Candidates are taken from 11 crystals that contain lithium and calculated one by one with GPAW at the r2SCAN level, until one has a Young's modulus within 4.0 GPa of 36.8 GPa.

For each candidate, the volume per atom from earlier calculations is listed below.

```
candidate	structure	volume per atom (Å³)
LiGa2Au	Heusler	15.833
Li2Te	antifluorite	23.195
BaLi2Se2	I4/mmm	23.351
LiCrRu2	Heusler	12.198
Li2BrCl	P4/mmm	18.809
LiGa2Ni	Heusler	12.498
Li2Pt	P6/mmm	13.530
Li3Ag	Fm-3m	16.858
RbLiS	P6_3/mmc	25.191
Li2InAg	Heusler	16.902
LiH	rock salt	8.127
```

In earlier results for crystals that contain lithium, volume per atom and Young's modulus mostly move in opposite directions: a larger volume per atom means a lower Young's modulus. This informs which candidate is tried. The search starts with Li3Ag, which gives 20.9 GPa. Since the value is below the target, LiGa2Au is chosen for its smaller volume per atom (15.833 Å³). Result: 38.4 GPa. This crystal is the one that was looked for.